This section describes a search for the biaxial strain in the (001) plane at which the calculated mean nearest-neighbour distance of Ga2AsP (P-4m2) equals 2.392 Å within 0.002 Å. All runs used r2SCAN+D3(BJ) as implemented in GPAW. Runs are available at -4.5, -3, -1.5 and 0 % and at no other settings.

At -4.5 %, the calculated value is 2.353 Å. The current value is too low. As stretching a crystal usually moves its atoms apart, the appropriate next setting is -3 %, and this yields 2.366 Å. A linear estimate based on the last two points places the target near 0.0 %. We therefore ran at 0 %, the closest setting available, and obtained 2.392 Å. With the target of 2.392 Å now matched within the tolerance, the search ends after three runs.